The question here is at which pressure the band gap of CsCaBr3 (cubic perovskite) reaches 4.238 eV, within 0.020 eV. We answer it with LDA calculations in Elk. Structural relaxation was done beforehand with r2SCAN. Only the settings 0, 1.5, 3 and 6 GPa can be computed, and the search is restricted to these values.

At 0 GPa, the first calculation gives 4.074 eV. Because the first run already sat at the end of the range and came out too low, every remaining setting lies on one side of it. We therefore continued with 1.5 GPa and obtained 4.240 eV. The result lies within the tolerance, which completes the search after two runs. For reference, interpolating between runs gives about 1.48 GPa as the setting for exactly 4.238 eV.